This search looks among 13 crystals of space group F-43m for a band gap of 3.995 eV, within 0.200 eV, calculating one candidate at a time with PBEsol in Quantum ESPRESSO. Each candidate's mean nearest-neighbour distance, known from earlier calculations, is given in the following table.

```
candidate   mean nearest-neighbour distance (Å)
TiSiO4                                     1.65
BaSrLiReO6                                 2.09
BaSrTiNbO6                                 2.16
MgZrAlIr                                   2.77
MnFeCoSn                                   2.55
Li2GaRh                                    2.56
Li2GaPt                                    2.59
MgAl4HgO8                                  1.95
InCuPtPb                                   2.89
KGaIn2                                     3.21
LaTiAlPbO6                                 2.07
SrCaZrSnO6                                 2.20
BaSrZrTiO6                                 2.15
```

For crystals of space group F-43m, earlier results indicate that the band gap is mostly smaller where the mean nearest-neighbour distance is larger, which informs the choice of candidate.

The search begins with LaTiAlPbO6, which gives 2.583 eV. Too low. Next comes TiSiO4, whose mean nearest-neighbour distance is smaller at 1.65 Å, and it gives 4.129 eV. This is within the tolerance of the target, so this crystal is the one sought.